The search is among 14 crystals that contain aluminium. The target is a minimum direct gap of 0.5 eV, within 0.1 eV. Calculations are made singly, with r2SCAN+D3(BJ) in VASP. A separate method, PBEsol, was used earlier to relax the structures.

For each candidate, the mean atomic mass is known in advance. The values are as follows.

| candidate | structure | mean atomic mass (u) |
|---|---|---|
| InAlSb2 | F-43m | 96.33 |
| AlIn2N3 | Cmc2_1 | 49.77 |
| AlGa4As5 | I-4 | 68.05 |
| AlGaInN3 | Imm2 | 42.26 |
| GaAlAs2 | Pmc2_1 | 61.64 |
| AlN | wurtzite | 20.49 |
| InAlSb2 | Pmc2_1 | 96.33 |
| AlGaIn2Sb4 | Pm | 101.67 |
| Al3AsP2 | P3m1 | 36.30 |
| Ga3AlN4 | P-43m | 36.52 |
| Al5GaSb3As3 | Pm | 66.22 |
| AlIn4Sb5 | R3m | 109.51 |
| GaAlN2 | Pmc2_1 | 31.18 |
| Al2GaSbP2 | Cm | 51.23 |

For crystals that contain aluminium, earlier results indicate that a higher mean atomic mass mostly goes with a smaller minimum direct gap. The candidates are chosen with this in mind.

The first candidate is Al5GaSb3As3. Its minimum direct gap comes out as 0.9 eV.

The result is too high. A higher mean atomic mass is therefore sought. InAlSb2 (F-43m) is chosen (96.33 u), and it gives 1.0 eV.

Against the rule of thumb, InAlSb2 (F-43m) led away from the target. Clearly, the mean atomic mass does not decide everything. Further candidates are tried. With the value too high, the next choice is AlIn4Sb5, whose mean atomic mass of 109.51 u is higher. The calculation gives 0.4 eV.

This is the crystal that was looked for, and the search ends.